For 10 crystals of space group R3m, the question is which one has a density of 8.23 g/cm³, give or take 0.20 g/cm³. The density of each candidate is calculated in turn with PBEsol in VASP. The following table lists the known mean atomic mass of each candidate.

```json
[
  {"candidate": "GeSnCO", "mean atomic mass (u)": 55},
  {"candidate": "InAgPt3O8", "mean atomic mass (u)": 72},
  {"candidate": "In3AgAu2", "mean atomic mass (u)": 141},
  {"candidate": "CoCuTeSe", "mean atomic mass (u)": 82},
  {"candidate": "MgPbSe2", "mean atomic mass (u)": 97},
  {"candidate": "Cu5SeS4", "mean atomic mass (u)": 52},
  {"candidate": "Cu3TeS3Cl", "mean atomic mass (u)": 56},
  {"candidate": "ZnPb3Te2Se2", "mean atomic mass (u)": 138},
  {"candidate": "Y3Sc3InN7", "mean atomic mass (u)": 44},
  {"candidate": "Ge4SnTeS4", "mean atomic mass (u)": 67}
]
```

Within crystals of space group R3m, earlier results point to a higher density for those with a higher mean atomic mass, in most cases. This serves as a guide in the search. The first candidate is Cu3TeS3Cl, and its density comes out as 4.82 g/cm³. Since the value is below the target, a candidate with a higher mean atomic mass is chosen: MgPbSe2, at 97 u. Its result is 5.12 g/cm³. With the result too low, In3AgAu2 follows, having a higher mean atomic mass of 141 u. It gives 10.49 g/cm³. Since the value is above the target, a candidate with a lower mean atomic mass is chosen: ZnPb3Te2Se2, at 138 u. Its result is 8.09 g/cm³. That makes it the crystal sought, and the search stops after four runs.